Target: a volume per atom of 16.97 Å³ ± 0.01 Å³ for ZrCu (Cm), by adjusting the strain along [100] under uniaxial stress. Calculations: PBEsol, the unnamed code. Settings available for runs: 0, +0.8, +1.6 and +2.4 %. Intermediate values are not covered.

At 0 %, the calculation gives 16.87 Å³. The value so far is too low. Since stretching a crystal usually gives it more volume, the next setting is +0.8 %, which gives 16.90 Å³. A straight line through the two latest runs hits the target near +2.67 %, so the next run is at +2.4 %. It gives 16.97 Å³. This is within the tolerance, so the search ends.

For reference, the runs described above are listed here in order of execution.

| strain (%) | volume per atom (Å³) |
|---|---|
| 0 | 16.87 |
| 0.8 | 16.90 |
| 2.4 | 16.97 |